The question is at which biaxial strain in the (0001) plane the maximum zone-centre phonon frequency without LO shift of GaInO3 (R-3) reaches 621.9 cm⁻¹, within 2.0 cm⁻¹. I answer it with PBE calculations in the unnamed code. I can run the calculation at -2, -1, 0, +1 and +2 % and at no other setting.

Starting point: 0 %, with a result of 609.7 cm⁻¹.

That is too low, and one run does not tell me which direction to go, so I tried -1 % next. It gives 621.8 cm⁻¹.

This value is acceptable, and I stopped the search.